Dependence of the minimum direct gap of LiZnN (half-Heusler) on pressure

At which pressure does the minimum direct gap of LiZnN (half-Heusler) reach 1.008 eV, within 0.020 eV? PBEsol calculations in Quantum ESPRESSO 7.5 are used to find out. Runs are available only at 0, 5, 10 and 15 GPa.

Run 1 at 0 GPa: 0.718 eV. A run at one limit of the range gave a value that is too low. The search can only move inward from there. Next comes 10 GPa, with a result of 1.015 eV.

The search is complete after two runs, since this value is within the tolerance. Interpolation gives about 9.76 GPa as the setting for exactly 1.008 eV.